## Biaxial strain in the (0001) plane as a control on the band gap of ZnSe (wurtzite)

At which biaxial strain in the (0001) plane does the band gap of ZnSe (wurtzite) come to 1.258 eV, within 0.007 eV? Calculations with PBEsol in VASP are used to answer this. Runs are possible at 0, +1, +2 and +3 % only, so the answer has to be one of these settings.

The first run, at +3 %, gives 1.066 eV. Starting at the edge of the range produced a result that was too low. The search therefore continues on the one remaining side with +2 %, for which the calculation gives 1.162 eV.

Linear estimation from the last two runs gives about +1.0 %. At +1 %, the closest setting available, the result is 1.257 eV. With this value inside the tolerance, the search stops after three runs.